Which of 13 crystals of space group Cmmm that contain oxygen has a maximum zone-centre phonon frequency without LO shift of 826 cm⁻¹, within 3 cm⁻¹? I calculated the maximum zone-centre phonon frequency without LO shift with PBEsol in GPAW, one candidate at a time. The following table shows, for every candidate, the bulk modulus known from earlier calculations.

| candidate | bulk modulus (GPa) |
|---|---|
| SnSiO4 | 243 |
| ZrGeO4 | 223 |
| HfSnO4 | 209 |
| GeSnO4 | 217 |
| TiGeO4 | 234 |
| Hf2GeSnO8 | 220 |
| YTaO4 | 186 |
| ScTaO4 | 204 |
| HfGeO4 | 233 |
| LuTaO4 | 196 |
| SiGeSn2O8 | 229 |
| CrSnO4 | 211 |
| HfSiO4 | 257 |

I relied on a trend seen in earlier results for crystals of space group Cmmm that contain oxygen: where the bulk modulus is higher, the maximum zone-centre phonon frequency without LO shift is mostly higher as well.

I started with ScTaO4, which gives 812 cm⁻¹.

That is too low, so I turned next to a crystal with a higher bulk modulus: GeSnO4, whose bulk modulus is 217 GPa. It gives 784 cm⁻¹.

The rule of thumb failed for GeSnO4, whose result moved away from the target. The bulk modulus is not the only factor, so I went on with the search. Since the result is too low, the next candidate has a higher bulk modulus. I chose SnSiO4 (243 GPa), which gives 827 cm⁻¹.

So this is the crystal that the search was meant to find, reached after three runs.